## Choice of the biaxial strain in the (001) plane for a prescribed in-plane stress of Ta2VC3 (Immm)

Objective: the biaxial strain in the (001) plane at which Ta2VC3 (Immm) has an in-plane stress of 6.83 GPa, to within 2.00 GPa. Method: PBE as implemented in GPAW. Calculations are available only at the following settings: -2.4, -1.2, +1.2 and +2.4 %.

An initial run at +2.4 % gives 14.29 GPa.

It is known that more stretching needs more tensile stress. As the value so far is too high, the search moves to +1.2 %, which gives 7.46 GPa. This agrees with the target within the tolerance. The search ends after two runs.